We looked for the biaxial strain in the (0001) plane at which the mean nearest-neighbour distance of GaAgO2 (R-3m) comes to 2.066 Å, allowing a tolerance of 0.001 Å. Each run used SevenNet-l3i5 in SevenNet. Bear in mind that we can only look at 0, +0.75, +1.5 and +2.25 %, since those are the settings for which runs can be done here.

The first run, at +0.75 %, gives 2.056 Å. The value so far is too low. Since stretching a crystal usually moves its atoms apart, the next setting to try is +1.5 %, which gives 2.061 Å. From the last two runs, a linear estimate places the target at about +2.25 %. At +2.25 %, the closest available setting, the result is 2.067 Å. That meets the target within the tolerance, which ends the search after three runs.